Looking through crystals of two elements for a target density

Finding which of the 12 crystals of two elements has a density of 8.728 g/cm³, within 0.500 g/cm³, meant calculating the candidates one after the other, which I did with PBE in VASP 6.6.1.

For every candidate the mean atomic mass was already available, as the table below shows.

```
candidate           mean atomic mass (u)
TiAg3 (Imm2)                        92.9
Sc3Al (P6_3/mmc)                    40.5
Al7Cu (Cmmm)                        31.6
FeCl3 (ReO3 type)                   40.5
ScFe5 (P6/mmm)                      54.0
Si5Pb3 (Pmm2)                       95.3
PdIr (WC type)                     149.3
TaAg3 (Cu3Au type)                 126.1
Hf3Ge2 (P6_3/mmc)                  136.1
BaGe3 (R-3m)                        88.8
Zr3Au (Pm-3n)                      117.7
RhIr3 (Cu3Au type)                 169.9
```

Among crystals of two elements, a higher mean atomic mass has mostly gone with a higher density in earlier results, which helped decide which candidate to try.

1. To begin with I took Hf3Ge2, which gave 10.030 g/cm³.
2. Since the result was above the target, I moved to TaAg3, with a lower mean atomic mass of 126.1 u, and got 11.588 g/cm³.
3. The rule of thumb failed for TaAg3, whose result lay further from the target, so the mean atomic mass alone does not settle it. The search continued from that point. Since the result was above the target, I moved to TiAg3, with a lower mean atomic mass of 92.9 u, and got 8.759 g/cm³.

This is therefore the crystal the search was meant to find, reached after three runs.